Which of the 9 elemental crystals reaches an elastic constant C33 of 174.1 GPa, within 6.0 GPa, follows from calculations with CHGNet 0.3.0 in the chgnet package, run for one candidate at a time.

The following table gives the mean nearest-neighbour distance of each candidate from earlier calculations.

\begin{tabular}{lr}
\hline
candidate & mean nearest-neighbour distance (Å) \\
\hline
Co (hcp) & 2.4811 \\
Ru (hcp) & 2.6698 \\
Ge (I4/mmm) & 2.4740 \\
Si (I4/mmm) & 2.3697 \\
Zr (P6/mmm) & 2.9911 \\
La (P6\_3/mmc) & 3.7646 \\
La (hcp) & 3.7645 \\
Ti (hcp) & 2.8905 \\
Al (hcp) & 2.8270 \\
\hline
\end{tabular}

Among elemental crystals, a larger mean nearest-neighbour distance mostly goes with a lower elastic constant C33, according to earlier results. The search uses this to choose candidates.

Starting with La (hcp), the search obtains 30.0 GPa. Too low. A candidate with a smaller mean nearest-neighbour distance follows, namely Zr at 2.9911 Å, and yields 121.5 GPa. A straight line through the last two results reaches the target at a mean nearest-neighbour distance near 2.5465 Å. Nearest among those left is Co (2.4811 Å), with a result of 173.1 GPa. With this match, the search concludes after three runs.